In-plane stress of TaNbAs2 (Imm2) as a function of biaxial strain in the (001) plane

We search for the biaxial strain in the (001) plane that brings the in-plane stress of TaNbAs2 (Imm2) to 2.5 GPa ± 0.3 GPa, using PET-OMat-S in UPET 0.3.1. No settings other than -1, -0.5, +0.5 and +1 % can be run.

We start at -1 % and obtain -3.2 GPa.
The search moves to +0.5 %, because the value is too low and more stretching needs more tensile stress. The result there is 1.5 GPa.
The last two runs, joined by a straight line, point to about +0.82 %. At +1 %, the nearest setting available, the result is 3.0 GPa.
No available setting reaches the target of 2.5 GPa within the tolerance. The target lies between the results at the neighbouring settings +0.5 % and +1 %, but neither is close enough. The closest is +1 %, with 3.0 GPa. A straight line between the two results reaches 2.5 GPa at about +0.83 %.